## Tuning the lattice parameter a of GaInP2 (Pmc2_1) by share of P replaced by As

Calculations with PET-OMat-S, carried out in UPET 0.3.1, are used to find the share of P replaced by As that brings the lattice parameter a of GaInP2 (Pmc2_1) to 4.1235 Å, within 0.0080 Å. Runs exist for 0, 25, 50, 75 and 100 % only.

A first calculation at 100 % returns 4.2026 Å. Too high a value at the very first setting, which lies at one end of the range, leaves settings on one side only. Of these, 75 % is tried next and gives 4.1662 Å. A straight line through the last two runs reaches the target at about 46 %. The nearest available setting is 50 %, which gives 4.1289 Å. With that, the result lies within the tolerance, and the search stops after three runs.

Listed in order of execution, the runs are as follows.

```
share replaced (%)   a (Å)
100                 4.2026
75                  4.1662
50                  4.1289
```